Goal: find the biaxial strain in the (001) plane at which the volume per atom of Zr2HfTiO8 (Cmm2) is 11.4 Å³, give or take 0.1 Å³. The calculations are done with r2SCAN in VASP 6.6.1. Only a fixed set of settings is available for runs, namely -4.5, -3, -1.5 and 0 %.

The first run, at 0 %, gives 12.1 Å³. So far the result is too high. The physics helps here: stretching a crystal usually gives it more volume. Following that, we go to -1.5 %, which gives 11.9 Å³. A linear estimate based on the last two runs lands at about -5.3 %. The run at the nearest setting, -4.5 %, gives 11.4 Å³. The target of 11.4 Å³ is met within the tolerance, and the search ends here.